Choosing the pressure for a wanted width of the top valence band of CdSiP2 (chalcopyrite)

Question: at which pressure does the width of the top valence band of CdSiP2 (chalcopyrite) reach 0.98 eV, within 0.02 eV? Calculations with r2SCAN in the unnamed code answer it. Settings are limited to -2, -1, 0, 0.9, 2.1, 4.5, 9, 15 and 22.5 GPa.

A first run at 0 GPa yields 0.86 eV. That is too low, and one run does not show which way to go, so a second run follows at −1 GPa: 0.83 eV. Drawing a straight line through the last two results puts the target near 4.00 GPa. The closest available setting is 4.5 GPa, which gives 0.98 eV. That is close enough to the target of 0.98 eV, and the search stops after three runs.